Calculations with SCAN in GPAW 26.7.0 are made for one candidate at a time, to find which of 9 crystals that contain oxygen has a band gap of 3.7 eV within 0.1 eV. The crystal structures had been relaxed beforehand with PBE. Values of the mean atomic mass are known for all candidates and are summarised below.

| candidate | structure | mean atomic mass (u) |
|---|---|---|
| CaGa4O7 | C2/c | 36 |
| SnO2 | P3_221 | 50 |
| BaTiO3 | R3m | 47 |
| Ba2ZnMoO6 | Fm-3m | 53 |
| PbTiO3 | cubic perovskite | 61 |
| ZrHf2SiO8 | P-4m2 | 50 |
| SiO2 | P3_221 | 20 |
| GeO2 | P3_221 | 35 |
| Zr2Hf2H7O | Cmm2 | 47 |

Earlier results for crystals that contain oxygen show that a higher mean atomic mass mostly goes with a smaller band gap. This is used to guide the choice.

As the first candidate, SnO2 is calculated, and its band gap comes out as 2.3 eV. This is too low, so a crystal with a lower mean atomic mass is taken next: CaGa4O7, with 36 u. It gives 3.0 eV. Linear estimation from the last two results gives a mean atomic mass of about 22 u. The nearest remaining candidate, SiO2 (20 u), is calculated and gives 6.3 eV. The last two results, joined by a straight line, suggest a mean atomic mass of about 33 u. Among those left, GeO2 (35 u) is closest, and it gives 3.7 eV. This crystal is therefore the one sought, and the search is ended.